Using PBEsol in VASP 6.6.1, the elastic constant C44 of 12 crystals that contain barium is calculated one at a time until one comes to 86 GPa, within 3 GPa. From earlier calculations, the mean nearest-neighbour distance of each candidate is already known. Here they are:

```json
[
  {"candidate": "BaSrF4 (R-3m)", "mean nearest-neighbour distance (Å)": 2.527},
  {"candidate": "BaAlGe (I4_1md)", "mean nearest-neighbour distance (Å)": 2.833},
  {"candidate": "BaGaSnH (P3m1)", "mean nearest-neighbour distance (Å)": 2.202},
  {"candidate": "BaLiSb (P6_3/mmc)", "mean nearest-neighbour distance (Å)": 3.078},
  {"candidate": "Ba2SbCl (R-3m)", "mean nearest-neighbour distance (Å)": 3.368},
  {"candidate": "BaCdF4 (R-3m)", "mean nearest-neighbour distance (Å)": 2.390},
  {"candidate": "BaH2 (fluorite)", "mean nearest-neighbour distance (Å)": 2.716},
  {"candidate": "Ba2FeWO6 (Fm-3m)", "mean nearest-neighbour distance (Å)": 2.138},
  {"candidate": "BaZn (R-3m)", "mean nearest-neighbour distance (Å)": 3.448},
  {"candidate": "BaHI (P4/nmm)", "mean nearest-neighbour distance (Å)": 2.936},
  {"candidate": "Ba3SeS2 (P-3m1)", "mean nearest-neighbour distance (Å)": 3.189},
  {"candidate": "BaSn2PbO6 (P4/mmm)", "mean nearest-neighbour distance (Å)": 2.216}
]
```

In earlier results for crystals that contain barium, the ones with a larger mean nearest-neighbour distance were mostly the ones whose elastic constant C44 was lower, and that guided the order of the search.

The first calculation, for BaHI, gave 19 GPa. The result lies below the target. The next candidate was Ba2FeWO6, with a smaller mean nearest-neighbour distance of 2.138 Å, and it gave 88 GPa. Since that is close enough to 86 GPa, this crystal is the one the search was meant to find, and the search ends after two runs.